At which pressure the lattice parameter c of LaTi2BiO6 (P4/mmm) comes to 7.97 Å, within 0.01 Å, is settled here by calculations with PET-OMat-S in UPET. Within this work, runs are possible at 0, 4, 8 and 12 GPa and at no other settings.

The first run, at 0 GPa, gives 8.03 Å. It is known that pressure usually shortens the lattice parameters. With the present value too high, the next run therefore uses 4 GPa, which yields 7.97 Å. With this value inside the tolerance, the search is complete after two runs.